### Biaxial strain in the (11-20) plane as a control parameter for the density of AlInP2 (P3m1)

The biaxial strain in the (11-20) plane at which the density of AlInP2 (P3m1) reaches 3.770 g/cm³, within 0.009 g/cm³, was determined from PET-MAD-S 1.6 calculations performed with UPET 0.3.1. The available settings are restricted to -2, -1, 0, +1 and +2 %.

The search was started at 0 %, where 3.672 g/cm³ was found. The value obtained so far was too low. Since stretching a crystal usually lowers its density, the search moved to -1 %, which gave 3.717 g/cm³. The target is reached at about -2.2 % according to a straight line through the last two results. At -2 %, the closest available setting, 3.764 g/cm³ was found. Agreement within the tolerance was thereby reached after three runs, and the search was ended.